The goal is a volume per atom of 10.2 Å³, within 0.7 Å³. We test 9 crystals of space group Cmme one by one, using PBE in VASP 6.6.1.

The table lists the mean atomic mass of each candidate, which is already known.

| candidate | mean atomic mass (u) |
|---|---|
| BeS | 20.54 |
| TiTa | 114.41 |
| Sb | 121.76 |
| TiW | 115.85 |
| BF | 14.90 |
| B | 10.81 |
| MgH2 | 8.77 |
| BeH2 | 3.68 |
| MgBe2F4 | 16.90 |

The choice follows a trend from earlier results for crystals of space group Cmme: where the mean atomic mass is higher, the volume per atom is mostly larger.

The first candidate is Sb. Its volume per atom comes out at 29.7 Å³.

Too high, so a crystal with a lower mean atomic mass is tried: BeH2, at 3.68 u, which gives 10.5 Å³.

The tolerance is met. The search is complete after two runs.